This section describes a search among 16 crystals of space group Cm that contain phosphorus for one whose bulk modulus equals 67.57 GPa, within 4.00 GPa. Each candidate is calculated individually with MACE-MPA-0 in MACE.

The volume per atom of each candidate is known from earlier calculations and is listed below.

```
candidate      volume per atom (Å³)
Al2InAsP2                      23.3
Al3Sb3As4P2                    24.5
Co3Ni3As4P2                    13.4
Al3Ga3PN5                      12.7
Al2Ga4SbAs2P3                  23.2
CrWP4                          14.0
Ga2In4As5P                     27.1
Ta3Nb3As2P4                    16.2
Al3GaIn2P6                     22.6
Ga2In4AsP5                     25.2
Na4Mg4SbP3                     27.0
Al3Ga2As3P2                    22.3
Al2Ga3InP6                     21.8
Ga8SbAsP6                      22.2
Al4As2PN                       18.8
Al3GaSbAs2P                    24.0
```

Previous calculations on crystals of space group Cm that contain phosphorus show a tendency for the bulk modulus to be lower when the volume per atom is larger. This tendency informs the choice of the next candidate.

1. For Al3GaIn2P6, the first crystal considered, the calculation gives 84.75 GPa.
2. Being above the target, this result points to a crystal with a larger volume per atom. Al3Sb3As4P2, whose volume per atom is 24.5 Å³, gives 53.74 GPa.
3. Fitting a straight line to the last two points gives a volume per atom of roughly 23.7 Å³ for the target. Among the candidates left, Al3GaSbAs2P, with 24.0 Å³, is closest. Its result is 71.37 GPa.

The value agrees with the target of 67.57 GPa within the tolerance, so this crystal is the one being looked for.